The question is which share of Ge replaced by Sn brings the volume per atom of SiGe (Cm) to 24.66 Å³, with a tolerance of 0.40 Å³. It is answered with PET-OMat-S calculations in UPET 0.3.1. No runs can be made at settings other than 0, 33.3, 66.7, 83.3 and 100 %.

A first run at 100 % yields 27.76 Å³. The first run used the setting at one end of the range. Its value was too high. Only settings on one side are left, so 66.7 % is next. It gives 25.72 Å³. The last two runs define a straight line that meets the target at about 49 %. Running at the nearest available setting, 33.3 %, gives 23.81 Å³. Between 33.3 % and 66.7 % no further setting is available, and the target of 24.66 Å³ falls between their results. Neither is close enough. 33.3 % comes nearest with 23.81 Å³. A linear estimate puts the target at roughly 48 %.